At which biaxial strain in the (001) plane does the band gap of ZnTe (zinc blende) reach 1.171 eV, within 0.005 eV? Calculations with PBEsol in Quantum ESPRESSO answer the question. Calculations are available only at -1, -0.5, 0, +0.5 and +1 %.

Starting at -0.5 %, the result is 1.273 eV. Too high so far. A second run at +0.5 % is needed to see which way to go, and it gives 1.219 eV. By a linear estimate from the last two runs, the target lies at about +1.39 %. The closest setting that can be used is +1 %, and it gives 1.173 eV. Since the value is now within the tolerance, no further runs are needed. The search took three runs in all.